At what biaxial strain in the (0001) plane does the band gap of AlGa3O6 (R3) come to 5.43 eV, give or take 0.06 eV? This search answers the question with PBE0@PBE calculations run in GPAW 26.7.0. The atomic positions and cell shapes had already been relaxed with PBE, not with the method used for these calculations. Runs are available at -3, -1.5, 0, +1.5 and +3 % and at no other settings.

The search opens with a run at +3 %, which gives 4.73 eV. With the starting setting at the edge of what is available and its result below the target, the search can only proceed in one direction. It moves to +1.5 %, where the calculation returns 5.08 eV.

Fitting a straight line through the last two runs, we expect the target near 0.0 %. The closest setting available is 0 %, and there the result is 5.39 eV. The result is close enough to the target of 5.43 eV, and no further runs are needed.